Question: which of 12 crystals that contain potassium has a mean nearest-neighbour distance of 2.36 Å, within 0.06 Å? The mean nearest-neighbour distance is calculated for one candidate at a time with r2SCAN+D4 in VASP 6.6.1. The table gives the known mean atomic mass of each candidate.

```
candidate         structure  mean atomic mass (u)
K4ICl3                Pm-3m                    49
KCl               CsCl type                    37
CsKH2F4                I422                    31
KCdSb                P4/nmm                    91
K3NaTe2O6               P-3                    41
K2BrCl               P4/mmm                    48
KBr               CsCl type                    60
KBr                P6_3/mmc                    60
KCdCO3F               P-6m2                    33
KCaF3      cubic perovskite                    27
K4BrCl3               Im-3m                    43
KCdF3      cubic perovskite                    42
```

Guide for the search: in crystals that contain potassium, earlier results pair a higher mean atomic mass mostly with a larger mean nearest-neighbour distance.

First run on K3NaTe2O6: 2.14 Å. A higher mean atomic mass should raise the result. Candidate K2BrCl (48 u) gives 3.34 Å. A linear estimate through the last two points gives a mean atomic mass of about 42 u. Candidate KCdF3 (42 u) is nearest and gives 2.38 Å. The target was 2.36 Å, and this crystal meets it. Search stopped after three runs.